# Selecting a crystal from crystals of space group I-42m by its minimum direct gap

Which of 12 crystals of space group I-42m has a minimum direct gap of 3.598 eV, to within 0.200 eV? To answer this, the minimum direct gap is calculated candidate by candidate with mBJ, using VASP. Before these calculations, the crystal structures had been relaxed with PBEsol.

The table below gives the known mean atomic mass of all candidates.

```
candidate,mean atomic mass (u)
LuScAl2O6,36.99
Cs2GaInSe4,95.78
MgCu2SnSe4,73.25
ScAl2BiO6,40.39
CdCu2SnTe4,108.58
ScTi2AgO6,34.46
CdCu2SnSe4,84.26
CsLaSn2O6,60.52
Zr2HfTiO8,44.73
KYSn2O6,46.14
HfTiGe2O8,41.63
TiCu4S4,47.81
```

Earlier results for crystals of space group I-42m show that those with a higher mean atomic mass mostly have a smaller minimum direct gap, and this guides the choice of the next candidate. The calculation for CsLaSn2O6, the first candidate, yields 2.193 eV. Because the last result is too low, we move to LuScAl2O6, whose mean atomic mass of 36.99 u is lower. The calculation yields 4.335 eV. From the last two results on a straight line, the target lies at about 45.09 u in mean atomic mass. The run on Zr2HfTiO8 (44.73 u) gives 4.597 eV. With Zr2HfTiO8 the value moved in the wrong direction, so the mean atomic mass alone does not decide the result. Nevertheless, the search is continued. To bring the value down toward the target, a crystal with a higher mean atomic mass is chosen next: TiCu4S4, at 47.81 u, which gives 1.887 eV. Since the result lies below the target, we turn to a crystal with a lower mean atomic mass, namely KYSn2O6 at 46.14 u. It gives 3.472 eV. With this value inside the tolerance, the crystal sought has been found, and the search ends after five runs.